We are looking for a crystal among 11 crystals of two elements whose band gap is 2.162 eV, give or take 0.080 eV. Each candidate is calculated separately with PBE+D3(BJ) in CP2K. From earlier calculations we already know the formation energy of every candidate. The values are collected here:

```
candidate	formation energy (eV/atom)
GaP (zinc blende)	-0.45
SnC (wurtzite)	0.81
Al3Cu (I4/mmm)	-0.03
Ga13C2 (R-3m)	0.23
InP (wurtzite)	-0.20
SiSn (P-6m2)	0.15
InSn (NiAs type)	0.07
GaSb (Cmcm)	-0.01
ZnS (P6_3mc)	-0.91
SiO2 (P1)	-2.69
CsNa3 (P4/mmm)	0.06
```

For crystals of two elements, earlier results suggest that the formation energy and the band gap move in opposite directions: a higher formation energy mostly means a smaller band gap. The choice of candidate follows this rule. Our first candidate, SnC, gives a band gap of 1.476 eV. To bring the result up, we choose Ga13C2, whose formation energy of 0.23 eV/atom is lower. Its result is 0.000 eV. The result for Ga13C2 breaks the rule of thumb, a reminder that the formation energy is not the only factor. The search continues. To bring the result up, we choose ZnS, whose formation energy of -0.91 eV/atom is lower. Its result is 2.110 eV. With this result, the crystal we were after has been found.